**In search of the right pressure: the mean nearest-neighbour distance of InSb (P4/mmm)**

Using PBEsol in VASP, I looked for the pressure at which the mean nearest-neighbour distance of InSb (P4/mmm) equals 2.9809 Å to within 0.0010 Å. Only the following settings could be computed: 0, 0.5, 1 and 1.5 GPa.

I started at 0 GPa and got 2.9983 Å. So far the value was too high. It is well established that pressure usually brings the atoms closer together, so the next setting to try was 0.5 GPa, and it gave 2.9888 Å. By a straight line through the last two points, the target should lie around 0.92 GPa. At 1 GPa, the nearest setting, the result is 2.9806 Å. That result lies within the tolerance, so three runs were all it took.